At which strain along [0001] under uniaxial stress does the volume per atom of AlGaBi2 (P3m1) reach 32.977 Å³, within 0.040 Å³? I answer this with PBE calculations in GPAW. The settings I can compute are limited to -4.5, -3, -1.5 and 0 %.

I start at 0 % and obtain 33.281 Å³.

So far the result is too high. Because stretching a crystal usually gives it more volume, the next run used −3 %. It gives 32.688 Å³.

A straight line through the last two runs reaches the target at about −1.5 %. The nearest available setting is −1.5 %, which gives 32.979 Å³.

It matches the target of 32.977 Å³ within the tolerance. Search complete.